Screening crystals of space group Amm2 by effective electron mass

Among 12 crystals of space group Amm2, which one has an effective electron mass of 0.226 mₑ, to within 0.030 mₑ? Each candidate is calculated in turn with PBE, using Quantum ESPRESSO. The geometries come from an earlier relaxation with PBEsol.

The following table gives the band gap for each candidate, as found in earlier calculations.

| candidate | band gap (eV) |
|---|---|
| SrZr2PbO6 | 3.6 |
| CsPbBr3 | 1.8 |
| Ba2HfTiO6 | 2.8 |
| Mg2ZnCdO4 | 1.6 |
| MgZn2CdO4 | 0.8 |
| Ba2ZrTiO6 | 2.8 |
| Ag5PS4I2 | 1.0 |
| Zn3CdO4 | 0.4 |
| K2TaNbO6 | 2.1 |
| Mg3CdO4 | 1.8 |
| BaSrZr2O6 | 3.3 |
| BaTiO3 | 2.2 |

In earlier results for crystals of space group Amm2, crystals with a larger band gap have usually had a larger effective electron mass. The search makes use of this trend. For Ba2ZrTiO6, the first candidate, the calculated effective electron mass is 0.693 mₑ. Since the value is too high, we try K2TaNbO6, whose band gap is smaller at 2.1 eV. The result is 0.469 mₑ. This is too high, so the next candidate should have a smaller band gap: CsPbBr3, with 1.8 eV. It gives 0.226 mₑ. The target of 0.226 mₑ is met within the tolerance, so this is the crystal we wanted.